Among 13 crystals of space group P3m1, one is sought whose bulk modulus lies within 6 GPa of 50 GPa. Each candidate is calculated in turn with MACE-MPA-0 in MACE. For each candidate, the mean nearest-neighbour distance is already available from previous calculations, as follows.

```
candidate    mean nearest-neighbour distance (Å)
Al4B4Sb5As3                                 2.34
Zn6Cd2Se3S5                                 2.42
Al2InAsP2                                   2.41
Zr5NbC3N3                                   2.30
MnZnO2                                      2.03
GaIn2As3                                    2.59
MnNiPt                                      2.55
Co8Ag3Ir3                                   2.55
Cd5HgTe6                                    2.88
Si4SnC5                                     1.92
ZrTaC                                       2.24
AlGa2Sb3                                    2.68
Si5Pb                                       2.42
```

Earlier work on crystals of space group P3m1 shows that a larger mean nearest-neighbour distance is mostly found together with a lower bulk modulus, and this is used to direct the search.

The first candidate is MnZnO2, and its bulk modulus comes out at 109 GPa. Above target. Next: ZrTaC, larger mean nearest-neighbour distance (2.24 Å). Result: 158 GPa. Against the rule of thumb, ZrTaC lies further from the target than before. The mean nearest-neighbour distance evidently does not decide the matter alone, and the search goes on. Since the value lies above the target, AlGa2Sb3 is chosen for its larger mean nearest-neighbour distance of 2.68 Å. Its result is 51 GPa. This crystal is therefore the one sought, and no further candidates are examined.